Our aim was to tune the strain along [001] under uniaxial stress until the band gap of BC2N (P222_1) came within 0.01 eV of 2.12 eV. All runs were done in Quantum ESPRESSO 7.5 with PBEsol. The calculations could be done at -1, 0, +1 and +2 % only.

The first run, at 0 %, gives 2.00 eV. The result is too low. With only one point the direction is unclear, so we checked +2 % as well: 2.12 eV. This meets the target of 2.12 eV within the tolerance, which ends the search.